### Screening crystals of space group P1 for a prescribed band gap

Calculations with PBE in CP2K are used to search 11 crystals of space group P1 for one with a band gap of 2.240 eV, within 0.100 eV. Only one candidate is calculated at a time. Prior to these calculations, each crystal structure was relaxed with LDA. The mean atomic mass of each candidate is already known and is listed below.

```
candidate        mean atomic mass (u)
MgZnCdHg3Te6                      131
CsZnBAsPO8                         34
GaSiGe2                            61
Li4TeSeO6                          28
Sc2CdS4                            47
Cs2Zn2B2As3PO16                    36
ZrHf3Te2S2O4                       84
Zr2HfTiO8                          45
Zr3HfTe2S2O4                       70
HfSi2GeN4O2                        40
ZrHfW2O10                          57
```

Among crystals of space group P1, a higher mean atomic mass has mostly been found to go with a smaller band gap. The choice of candidates is guided accordingly. The first candidate is ZrHf3Te2S2O4, and its band gap is found to be 1.741 eV. As the result is too low, Zr3HfTe2S2O4 is taken next, its mean atomic mass of 70 u being lower. The calculation gives 1.504 eV. The result for Zr3HfTe2S2O4 has moved away from the target, contrary to the rule of thumb, so the mean atomic mass is evidently not all that matters. The search is nevertheless continued. A value below the target calls for a crystal with a lower mean atomic mass. The choice falls on ZrHfW2O10 (57 u), which yields 2.173 eV. The crystal sought has thus been found, after three runs.